Target: minimum direct gap of WMoS4 (single layer) equal to 1.80 eV within 0.01 eV, varying biaxial strain in its plane. Method PBE, code SIESTA. The setting can only take the values -1.5, -0.75, 0, +0.75 and +1.5 %.

The initial calculation at 0 % gives 1.73 eV.
The value is below target. To find the direction, a second run at -1.5 % gives 1.85 eV.
A straight line through the last two runs hits the target at about -0.88 %. The nearest available setting is -0.75 %, which gives 1.80 eV.
The target was 1.80 eV, and this result is within the tolerance, which ends the search.

Below is the complete record of runs, in chronological order.

```
strain (%)	minimum direct gap (eV)
0	1.73
-1.5	1.85
-0.75	1.80
```